Target: a longitudinal speed of sound of 4.53 km/s, within 0.20 km/s, among 10 crystals that contain calcium. Candidates are computed one by one using PBEsol in GPAW.

Each candidate's mean nearest-neighbour distance, from earlier calculations:

```
candidate,mean nearest-neighbour distance (Å)
Ca3PCl3 (Pm-3m),2.8122
CaTiO3 (cubic perovskite),2.0843
Ca2MgS3 (P-3m1),2.7219
CaZrSeO2 (P4/mmm),2.3444
Ca4Te3Se (Pm-3m),3.1021
CaTaNO2 (P4/mmm),2.1543
CaPbBi2 (P4/mmm),3.4308
CaS (rock salt),2.8204
CaLiSb (P4/nmm),2.9385
CaCd3 (Cu3Au type),3.2148
```

Among crystals that contain calcium, a larger mean nearest-neighbour distance has mostly gone with a lower longitudinal speed of sound in earlier results. The choice follows this. Starting with CaPbBi2, the longitudinal speed of sound comes out as 2.58 km/s. Since the value is too low, we pick CaLiSb with its smaller mean nearest-neighbour distance (2.9385 Å) and obtain 4.48 km/s. That is within tolerance. This crystal is the one looked for, and the search ends.